Target: a volume per atom of 12.422 Å³ (within 0.020 Å³) for Sr2TiRuO6 (I4/m). The biaxial strain in the (001) plane is varied and each setting is calculated with PBE in VASP. The entries for this crystal cover 0, +0.8, +1.6 and +2.4 % and no other settings.

At 0 %, the starting point, the result is 12.299 Å³. The last result is too low. As stretching a crystal usually gives it more volume, the next candidate is +0.8 %, whose run gives 12.424 Å³. This is within the tolerance of the target, and the search ends after two runs. Exactly 12.422 Å³ would lie at about +0.787 %, interpolated between the runs.